Which of 11 films that contain fluorine has an ionisation energy of 8.4 eV, within 0.2 eV? The candidates are calculated one by one with PBE+D3(BJ) in VASP. Prior to these calculations, all structures were relaxed with PBE. Values of the band gap, known from earlier calculations, are tabulated below for all candidates.

| candidate | crystal structure | film | band gap (eV) |
|---|---|---|---|
| Na2ClF(110) | P4/mmm | 13.3 Å | 4.972 |
| Sr3Cl2F4(111) | – | 10 Å, Cl at the surface | 5.377 |
| SrMgF4(010) | Cmc2_1 | 22.1 Å | 6.313 |
| KF(001) | rock salt | 13.6 Å | 5.167 |
| CaF2(010) | Pnma | 5.5 Å | 6.750 |
| SrF2(111) | – | 10 Å, F at the surface | 6.269 |
| SrCa2F6(110) | Immm | 13.0 Å | 6.484 |
| Sr2ZnCdP2F2(100) | – | 8 Å, Cd at the surface | 0.471 |
| Sr2ClF3(11-20) | R3m | 4.2 Å | 5.082 |
| BaCaF4(11-20) | R-3m | 8.4 Å | 5.512 |
| SrZnPF(100) | – | 8 Å, Zn at the surface | 1.303 |

Within films that contain fluorine, earlier results show a higher ionisation energy mostly accompanying a larger band gap, which guides the selection.

The first crystal calculated is Sr2ZnCdP2F2(100), with the result 3.5 eV. This is too low, so a crystal with a larger band gap is taken next: SrCa2F6(110), whose band gap is 6.484 eV. It gives 7.8 eV. With the value too low, CaF2(010) is chosen next for its larger band gap of 6.750 eV. Its result is 8.5 eV. This identifies the crystal sought, after three runs.